We require a crystal, from 8 crystals with the rock-salt structure, whose band gap is 2.4 eV (tolerance 0.1 eV). Each candidate is calculated in turn with VASP 6.6.1 at the B3LYP level. The geometries used here are those obtained from an earlier relaxation with PBE. The candidates and their known mean atomic masses are listed below.

| candidate | mean atomic mass (u) |
|---|---|
| CdS | 72.23 |
| MgO | 20.15 |
| PbS | 119.63 |
| MgSe | 51.64 |
| MgTe | 75.95 |
| YN | 51.46 |
| MgS | 28.18 |
| AgBr | 93.89 |

Past results for crystals with the rock-salt structure suggest that a higher mean atomic mass mostly means a smaller band gap, and this is used to guide the search.

First candidate: PbS, giving a band gap of 1.5 eV. This is below the target, so a crystal with a lower mean atomic mass was chosen next: AgBr, whose mean atomic mass is 93.89 u. It gives 2.4 eV. That matches the target of 2.4 eV, so this is the crystal being looked for.